## Data on GaInAs2 (P3m1): share of In replaced by Al and the resulting lattice parameter c

The lattice parameter c of GaInAs2 (P3m1) is to be brought to 6.807 Å, within 0.010 Å, by adjusting the share of In replaced by Al. Each setting is calculated with PET-MAD-S 1.6 using UPET. Calculations are available only at the following settings: 0, 25, 50, 75 and 100 %.

The first setting tried is 100 %, and the value there is 6.602 Å. The search proceeds to 50 % and obtains 6.734 Å. This follows from the first run, made at the edge of the range, having returned too low a value, which left only one side to explore. A linear estimate based on the last two runs gives about 22 %. Taking the nearest available setting, 25 %, the result is 6.803 Å. As this falls within the tolerance, the search is complete.